**Tuning the band gap of As4Se3S3 (single layer) by strain along a shortest lattice vector under uniaxial stress**

For As4Se3S3 (single layer), the strain along a shortest lattice vector under uniaxial stress that gives a band gap of 1.680 eV, within 0.009 eV, is sought with PBEsol calculations in GPAW 26.7.0. Only the settings 0, +1, +2 and +4 % are available for runs.

The search starts at 0 % and gets 1.586 eV.

The first run used the extreme setting and gave a value that is too low, so only settings on one side remain. The next is +1 %, which gives 1.633 eV.

The last two runs, joined by a straight line, point to about +2.0 %. +2 % is the closest available and gives 1.678 eV.

That is close enough to 1.680 eV, within tolerance, so no further run is made.

Every run described, listed in order:

| strain (%) | band gap (eV) |
|---|---|
| 0 | 1.586 |
| 1 | 1.633 |
| 2 | 1.678 |